Using PBE in the unnamed code, runs at several settings of biaxial strain in the (0001) plane are made until the in-plane stress of ScGaO3 (R32) lies within 0.9 GPa of 4.8 GPa. Results can be obtained for -2.4, -1.2, +1.2 and +2.4 %, and for no other settings.

Starting at -2.4 %, the result is -9.3 GPa.

So far the result is too low, and more stretching needs more tensile stress. This points to +1.2 % as the next setting. It gives 4.2 GPa.

The search therefore ends here, after two runs, with a result close enough to 4.8 GPa.